### Crystals of space group P3m1 screened for a prescribed mean nearest-neighbour distance

From a set of 10 crystals of space group P3m1, a crystal with a mean nearest-neighbour distance of 2.189 Å, allowing a deviation of 0.030 Å, is to be found. Each candidate is calculated individually in UPET at the PET-OMat-S level.

The mean atomic mass of each candidate is already known and is listed in the following table.

| candidate | mean atomic mass (u) |
|---|---|
| GaAlSb2 | 85.06 |
| CdPbS2 | 95.93 |
| Ni2Cu3Ag4Sn3 | 91.30 |
| Ta3Al2Mo3C4 | 77.73 |
| Fe6Si3Ge2Sn | 56.94 |
| CdSn2Te2Se | 114.00 |
| TiVMoN3 | 39.46 |
| TiNb2Mo3N6 | 50.46 |
| ZnCdO2 | 52.45 |
| B6As3P2N | 30.47 |

Earlier results for crystals of space group P3m1 show that those with a higher mean atomic mass mostly have a larger mean nearest-neighbour distance. This is used to guide the choice of candidates.

For B6As3P2N, the first candidate, the calculated mean nearest-neighbour distance is 1.922 Å. This result is below the target, so a crystal with a higher mean atomic mass is taken next: TiNb2Mo3N6, whose mean atomic mass is 50.46 u. It gives 2.179 Å. With this result inside the tolerance, the crystal is identified as the one sought, after two runs.